### Locating the biaxial strain in the (001) plane that yields a desired minimum direct gap for CdSi2SnO6 (C2/c)

For CdSi2SnO6 (C2/c), we vary the biaxial strain in the (001) plane until the minimum direct gap matches 3.98 eV to within 0.02 eV, calculated with HSE06@PBE in GPAW 26.7.0. These calculations start from structures relaxed with r2SCAN. The accessible settings are restricted to -2.4, -1.2, 0, +1.2 and +2.4 %.

We start at -2.4 % and obtain 4.38 eV. The opening run at the edge of the range produced a value that is too high. With one side excluded, the search continues at -1.2 %, which yields 4.29 eV. The last two results, joined by a straight line, meet the target at roughly +2.9 %. At +2.4 %, the nearest setting, the calculation yields 3.97 eV. The result is close enough to the target of 3.98 eV, so no further runs are needed.